I looked for the thickness of a film with (001) faces at which PtSi (Pnma) has a surface energy of 1.233 J/m², allowing 0.007 J/m² either way, and used PET-OMat-S in UPET 0.3.1 for every run. The available settings are 5.9, 8.9, 11.8 and 14.8 Å. No runs are possible between or beyond these values.

At 14.8 Å, the first run gave 1.386 J/m². The first run, made at the limit of the available settings, produced a value that was too high. All remaining candidates therefore lay on one side of it, and of these I took 8.9 Å, which gave 1.366 J/m².

Closer, but not yet there. Going further, to 5.9 Å, gave 1.237 J/m². Since this lies within the tolerance, no further runs were needed. The search took three runs in total.

All runs mentioned so far are listed below in the order in which they were run.

```
thickness (Å)	surface energy (J/m²)
14.8	1.386
8.9	1.366
5.9	1.237
```